We search 11 crystals of space group Pmm2 for one whose Young's modulus equals 31 GPa within 7 GPa. Each candidate requires a calculation with PET-OMAD-S, carried out in UPET.

Earlier calculations give the formation energy for each candidate, as shown below.

| candidate | formation energy (eV/atom) |
|---|---|
| AlGa2InSb4 | -0.101 |
| AlGa3SbAs3 | -0.260 |
| Al4Sb3P | -0.198 |
| HfTi3C2N2 | -1.492 |
| HfV3Si4 | -0.378 |
| Ti2WMoCN | -0.710 |
| Al2Ga2SbAs3 | -0.289 |
| In4Sb3P | -0.084 |
| Ge5Sn7 | 0.044 |
| Ga4Sb3P | -0.162 |
| GeSn2Pb5 | 0.209 |

In earlier results for crystals of space group Pmm2, the formation energy and the Young's modulus mostly move in opposite directions: a higher formation energy goes with a lower Young's modulus. This is used to select the next candidate.

Starting with AlGa2InSb4, the Young's modulus is found to be 62 GPa. Too high. We move to a higher formation energy and take Ge5Sn7, whose formation energy is 0.044 eV/atom. The result is 57 GPa. Since the value lies above the target, GeSn2Pb5 follows, with its higher formation energy of 0.209 eV/atom. It yields 31 GPa. This crystal is therefore the one that was sought, and the search ends here.